### Selection of a crystal with a given maximum zone-centre phonon frequency without LO shift from crystals of the CsCl type

Among 8 crystals of the CsCl type, one with a maximum zone-centre phonon frequency without LO shift of 278.7 cm⁻¹ ± 5.0 cm⁻¹ is to be found. r2SCAN calculations in the unnamed plane-wave code are made for one candidate at a time. From earlier calculations, the following values of mean nearest-neighbour distance are available for the candidates:

| candidate | mean nearest-neighbour distance (Å) |
|---|---|
| TaNb | 2.861 |
| MnCo | 2.461 |
| CoMo | 2.596 |
| LaZn | 3.250 |
| LaHg | 3.379 |
| LaCd | 3.406 |
| VCu | 2.541 |
| NiSn | 2.741 |

Earlier results for crystals of the CsCl type show that those with a larger mean nearest-neighbour distance mostly have a lower maximum zone-centre phonon frequency without LO shift. This was used to guide the choice of candidates. For VCu, the first candidate, a maximum zone-centre phonon frequency without LO shift of 200.8 cm⁻¹ is calculated. The value lies below the target, and a candidate with a smaller mean nearest-neighbour distance is taken: MnCo (2.461 Å), which gives 278.6 cm⁻¹. The target of 278.7 cm⁻¹ is met within the tolerance, so this crystal is the one that was looked for.